Which of 13 crystals of space group P-3m1 has a maximum zone-centre phonon frequency without LO shift of 960.03 cm⁻¹, within 30.00 cm⁻¹? The maximum zone-centre phonon frequency without LO shift is calculated with PBE in the unnamed plane-wave code, one candidate at a time.

The mean nearest-neighbour distance of each candidate, known from earlier calculations:

```
candidate	mean nearest-neighbour distance (Å)
Zr2HfS6	2.70
Ba3ZrSn2O9	2.26
WMo3N4	2.17
BaSr2MgSi2O8	1.87
LaGa2BiO6	2.04
CdPb2Te2Se	3.09
La2Al3BiO9	2.06
Cs2RbPb3I9	3.45
Zr2GeO6	2.12
Sn3TeS2	2.98
Zn2PbSe2S	2.73
Pb3Bi2	3.30
CuAu5Sn6	2.80
```

Guide for crystals of space group P-3m1, from earlier results: a larger mean nearest-neighbour distance mostly comes with a lower maximum zone-centre phonon frequency without LO shift.

1. The first candidate is Zn2PbSe2S. Its maximum zone-centre phonon frequency without LO shift comes out at 212.05 cm⁻¹.
2. That is too low, so a crystal with a smaller mean nearest-neighbour distance is next: BaSr2MgSi2O8, at 1.87 Å. It gives 968.44 cm⁻¹.

The match to 960.03 cm⁻¹ identifies this crystal as the one sought. Two runs were made in all.